**Crystals that contain sulfur screened for a target volume per atom**

This search covers 10 crystals that contain sulfur. The goal is a volume per atom of 19.14 Å³, within 0.30 Å³. Candidates are calculated one at a time with r2SCAN+D3(BJ)-ATM in the unnamed plane-wave code.

The mean atomic mass is already known for each candidate. The table lists it.

| candidate | structure | mean atomic mass (u) |
|---|---|---|
| ZnAlPS | R3m | 39 |
| MgZnSeS | P3m1 | 50 |
| GaS | P6_3/mmc | 51 |
| Zn3SeS2 | Cm | 57 |
| GaCuS2 | I-42d | 49 |
| Ba3Zr2S7 | I4/mmm | 68 |
| Mo2Se3S | P3m1 | 77 |
| SeC2S2N2 | Pnma | 28 |
| Ga2Cu2SeS3 | C2 | 55 |
| In4CdSb4S | R3m | 109 |

The choice is guided by earlier results for crystals that contain sulfur. In those, the mean atomic mass and the volume per atom mostly increase together. A higher mean atomic mass therefore points to a larger volume per atom. We begin with Ba3Zr2S7, which gives 26.63 Å³. We are above the target. Next is SeC2S2N2, with a lower mean atomic mass of 28 u. Its result is 19.40 Å³. This crystal meets the tolerance. The search ends after two runs.